The aim of this search is to find the thickness of a film with (100) faces at which the minimum direct gap of GeO2 (rutile) reaches 3.95 eV, within 0.04 eV. Each setting is checked by a calculation with HSE06 in VASP. These calculations start from structures relaxed in a preceding step with PBE. Calculations are limited to a fixed set of settings, namely 4.5, 6.7, 8.9 and 11.2 Å.

The first run, at 4.5 Å, gives 4.30 eV. With the starting setting at the edge of what is available and its result above the target, the search can only proceed in one direction. It moves to 8.9 Å, where the calculation returns 3.70 eV. The runs at 4.5 Å and 8.9 Å fall on either side of the target, so 6.7 Å is tried between them, giving 3.94 eV. The result is within the tolerance, so the workflow accepts it and stops the search.